Among 9 films with (001) faces, which one reaches an electron affinity of 2.12 eV, within 0.08 eV? Calculations with PBE in Quantum ESPRESSO 7.5 go through them one at a time. For every candidate, earlier calculations provide the band gap, listed below.

```
candidate     crystal structure              film  band gap (eV)
MgS(001)              rock salt            10.4 Å            2.9
SiGeSn2(001)               C2/m  15.0 Å, H-capped            0.2
Bi2Se3(001)                Pnma            11.4 Å            1.3
Sc2InN3(001)               Immm            14.5 Å            0.4
RbH(001)              rock salt             9.0 Å            2.7
YN(001)               rock salt             4.9 Å            0.7
CsI3(001)                  Pnma             5.2 Å            2.1
Ba2PbO4(001)             I4/mmm            20.1 Å            1.2
ZrTiO4(001)            P2_12_12            11.4 Å            2.6
```

In earlier results for films with (001) faces, a smaller electron affinity mostly came with a larger band gap, so the band gap serves as a guide. The search opens with Bi2Se3(001), and the result is 4.23 eV. Above target. Next is RbH(001), chosen for its larger band gap (2.7 eV), and it gives 0.77 eV. A linear estimate from the last two results points to a band gap of about 2.2 eV. The closest remaining candidate is CsI3(001) (2.1 eV), which gives 4.03 eV. The last two results, taken on a straight line, suggest a band gap of roughly 2.5 eV. Nearest to that among the rest is ZrTiO4(001) (2.6 eV), giving 2.15 eV. That matches 2.12 eV closely enough, so this crystal is the one.